### Tuning the in-plane stress of LaCeCo2Si2 (P4mm) by biaxial strain in the (001) plane

This memo records a search for the biaxial strain in the (001) plane at which LaCeCo2Si2 (P4mm) reaches an in-plane stress of -0.817 GPa, give or take 0.100 GPa. All runs use PET-OMat-S in UPET 0.3.1. I can run the calculation at -1, -0.5, +0.5 and +1 % and at no other setting.

Starting point: -1 %, with a result of -1.239 GPa. Status: the value is too low. From physics, more stretching needs more tensile stress. I therefore ran -0.5 % next, which returned -0.800 GPa. This value is acceptable, and I stopped the search.